Which pressure gives YAs (rock salt) the wanted density

This search looks for the pressure at which the density of YAs (rock salt) comes to 6.014 g/cm³, within 0.010 g/cm³, using PBEsol in Quantum ESPRESSO. For this question, the workflow performs runs at 0, 1.5, 3 and 4.5 GPa and at no intermediate setting.

A first run at 0 GPa returns 5.723 g/cm³. The current result is too low, and pressure raises the density. The next run therefore uses 3 GPa and yields 5.921 g/cm³. From a linear estimate on the last two points, the target lies at about 4.4 GPa. The run at the nearest setting, 4.5 GPa, gives 6.013 g/cm³. This lies within the tolerance of the target, so the search ends here.